The question is which of 11 crystals that contain sulfur has an effective hole mass within 0.01 mₑ of 0.43 mₑ. Calculations with PBEsol+D3(BJ) in GPAW are made for one candidate after another. For each candidate, the band gap is available from earlier calculations. The table that follows gives these values.

```
candidate         band gap (eV)
Zn2BeSeS2 (P3m1)          2.116
Al2SeS (P6_3mc)           0.957
Al2SeS (P-6m2)            1.026
Al2S3 (R3)                1.835
Sr4Te3S (Pm-3m)           1.586
ZnHgS2 (R3m)              0.443
Ga2Au2TeS3 (C2)           0.832
CaZn2SeS2 (P3m1)          1.660
ZnHgS2 (P-4m2)            0.572
Ga2Cu2TeS3 (C2)           0.640
BeCdSeS (P3m1)            1.011
```

Among crystals that contain sulfur, a larger band gap mostly goes with a larger effective hole mass, as earlier results show. The search uses this to choose the next candidate. Beginning with ZnHgS2 (P-4m2), the calculated effective hole mass is 0.18 mₑ. Since the result is too low, Al2SeS (P-6m2) is chosen next for its larger band gap of 1.026 eV. It yields 0.43 mₑ. This crystal is therefore the one that was sought.